Which of 10 crystals of three elements has a band gap of 4.4 eV, within 0.1 eV? The band gap is calculated for one candidate at a time, with PBEsol in GPAW 26.7.0. Relaxation of the structures preceded these runs and used PBE.

Known mean atomic mass of each candidate:

\begin{tabular}{lr}
\hline
candidate & mean atomic mass (u) \\
\hline
ZnSnO3 (Pnma) & 46.42 \\
BaZrS3 (P6\_3/mmc) & 64.95 \\
CoPt3Si4 (Pm) & 94.56 \\
YNbO4 (P2\_1) & 40.97 \\
NiCu3Ir2 (P-3m1) & 105.63 \\
Mn2AlC2 (Cmmm) & 32.18 \\
TaCrN2 (Imm2) & 65.24 \\
InOF (Fddd) & 49.94 \\
Pb2SeS (Pmm2) & 131.36 \\
Si2GeO6 (C222) & 24.98 \\
\hline
\end{tabular}

Known trend for crystals of three elements: as mean atomic mass rises, band gap mostly falls. The choice of candidates follows this.

ZnSnO3 is calculated first. It gives 1.0 eV. The value is too low, so the search moves to a lower mean atomic mass. Si2GeO6 has 24.98 u, and its result is 4.4 eV. Si2GeO6 meets the target with 4.4 eV. The search took two runs.